Which of 10 crystals that contain lithium has a minimum direct gap of 1.4 eV, to within 0.2 eV? Candidates are calculated one after another with GLLB-SC in GPAW 26.7.0. The structural parameters on which these values rest were obtained in an earlier relaxation with PBEsol.

Each candidate is listed below with its previously known mean atomic mass.

\begin{tabular}{lrr}
\hline
candidate & structure & mean atomic mass (u) \\
\hline
Li2CdSiO4 & C2/m & 27.3 \\
Li3Sb & Fm-3m & 35.6 \\
LiIn2CuTe4 & I-4 & 101.3 \\
LiNO3 & R-3c & 13.8 \\
LiCoO2 & R-3m & 24.5 \\
Li4SiGeO6 & Cm & 18.7 \\
SrLi2SiO4 & P3\_121 & 24.2 \\
Li6NbAsO8 & P2 & 21.1 \\
LiAsO3 & R-3c & 26.0 \\
Li4PCl & R-3m & 15.7 \\
\hline
\end{tabular}

Earlier results for crystals that contain lithium show that those with a higher mean atomic mass mostly have a smaller minimum direct gap. This trend guides the choice of the next candidate. For the first candidate, LiNO3, the calculation yields 5.8 eV. Too high, so Li2CdSiO4 is tried next, with a higher mean atomic mass of 27.3 u. Its result is 4.9 eV. That is too high, so the next candidate has a higher mean atomic mass: Li3Sb, at 35.6 u. It gives 3.5 eV. With the value too high, LiIn2CuTe4 is chosen next for its higher mean atomic mass of 101.3 u. The calculation returns 1.5 eV. This crystal therefore meets the target of 1.4 eV within the tolerance and is the one sought.